This section describes a search for the biaxial strain in the (010) plane that brings the band gap of BiSBr (Pnma) to 2.44 eV, within a tolerance of 0.01 eV. All runs used r2SCAN+D3(BJ) in VASP. The setting can take only the values 0, +1.2, +2.4 and +3.6 %, and no other values were available for the calculations.

We started at 0 %, which gives 2.30 eV. Because the first run was made at an extreme setting and its value came out too low, the search can move in one direction only. With +1.2 %, the result is 2.36 eV. The linear estimate based on the last two runs is about +2.8 %. At +2.4 %, the nearest setting available, the result is 2.40 eV. Fitting a straight line to the last two points gives an estimate of about +3.6 %. The next run is at the nearest available setting, +3.6 %, and gives 2.44 eV. This is within the tolerance of the target, and the search ends here.